The question is which of 14 crystals that contain aluminium has a Debye temperature of 844.15 K to within 20.00 K. The Debye temperature is obtained candidate by candidate from PBEsol calculations in GPAW. What we know beforehand is the mean atomic mass of every candidate, listed here:

```
candidate   structure  mean atomic mass (u)
Li2AlPd         F-43m                    37
RbAlO2          Fd-3m                    36
Al4CN2O         I-42m                    20
AlIn3As4        P-43m                    84
Al7Ru            Cmmm                    36
Al6Ru             R-3                    38
ZnAlSbTe          R3m                    85
Al2InP3          P3m1                    44
Al3Pd5           Cmmm                    77
ScAl2InO6       P-3m1                    31
AlGaCdTe4         I-4                   103
AlIn2P3         I-4m2                    58
Hf3AlC          Pm-3m                   115
AlCd2CuTe4      I-42m                   103
```

Earlier results for crystals that contain aluminium show that those with a higher mean atomic mass mostly have a lower Debye temperature, and we use this to guide the choice of the next candidate.

The first candidate is AlIn3As4, whose Debye temperature comes out at 264.52 K. As this falls short, the next choice is Al4CN2O, whose mean atomic mass of 20 u is lower, and its result is 834.25 K. This is the crystal we were looking for, so the search ends here after two runs.